Aim: the strain along [010] under uniaxial stress that brings the density of SiGe15 (Pm) to 5.14 g/cm³, within 0.01 g/cm³. Method: PBEsol in GPAW. The protocol allows runs at -4.5, -3, -1.5 and 0 % and at no other settings.

I start at 0 %. The result is 5.10 g/cm³.

So far the value is too low. It is known that stretching a crystal usually lowers its density. I therefore choose -1.5 % as the next setting and obtain 5.14 g/cm³.

With this the target is met, and I close the search after two runs.